The question is at which strain along [010] under uniaxial stress the mean nearest-neighbour distance of ZrTi6C2N5 (Cm) reaches 2.0917 Å, within 0.0007 Å. Calculations with r2SCAN in VASP are used to answer it. The accessible settings are limited to -3, -2, -1 and 0 %, and the answer is therefore confined to these values.

The first run, at 0 %, gave 2.1052 Å. Given that stretching a crystal usually moves its atoms apart, a value that is too high indicates on which side the next setting should lie. Accordingly, −2 % was chosen and gave 2.1017 Å. The result moved towards the target without reaching it. A run further on, at −3 %, gave 2.0912 Å. The result agrees with the target of 2.0917 Å within the tolerance, so no further runs are needed. The search took three runs.